**Search among crystals that contain molybdenum for a crystal with a prescribed mean nearest-neighbour distance**

The search concerned 10 crystals that contain molybdenum. A mean nearest-neighbour distance of 1.929 Å, with a tolerance of 0.020 Å, was to be found, and the candidates were calculated one at a time at the LDA level with Quantum ESPRESSO 7.5. For all candidates, the mean atomic mass was known beforehand. The values are given below.

| candidate | structure | mean atomic mass (u) |
|---|---|---|
| MoTeSe | P-6m2 | 101 |
| ZrHfMoN3 | P3m1 | 68 |
| MoSiC2 | P-4m2 | 37 |
| KMo3S3 | P6_3/m | 60 |
| NbW2Mo3 | C2/m | 125 |
| Hf3Ti2MoN6 | P-62m | 68 |
| NbMo3 | Cmmm | 95 |
| ReMoTe2C2 | P2/m | 94 |
| AuMo | CsCl type | 146 |
| MoC | rock salt | 54 |

For crystals that contain molybdenum, it was found earlier that the mean nearest-neighbour distance is mostly larger where the mean atomic mass is higher. This trend is used in selecting candidates.

The search was started with AuMo. Its mean nearest-neighbour distance was found to be 2.746 Å. The value exceeds the target. Accordingly, MoC, whose mean atomic mass is lower at 54 u, was calculated next and yielded 2.156 Å. Since the last result was too high, a candidate with a lower mean atomic mass was taken. For MoSiC2 (37 u), 1.921 Å was obtained. The target of 1.929 Å is thus met within the tolerance, and the search is concluded after three runs.